The aim is to find the number of layers at which the ionisation energy of LiHO (P4/nmm) comes to 6.33 eV, within 0.01 eV. Calculations with HSE06@PBE in GPAW 26.7.0 are used for this. The structures used were those relaxed previously with r2SCAN+D3(BJ), a separate method. The available settings are limited to 1, 2, 3 and 5 layers, and no runs can be made at other values.

Starting at 3 layers, the result is 6.36 eV.

As the value is above the target and one run cannot show the direction, the next run is at 5 layers. The result is 6.33 eV. Since this is within the tolerance, the search is closed, having taken two runs in total.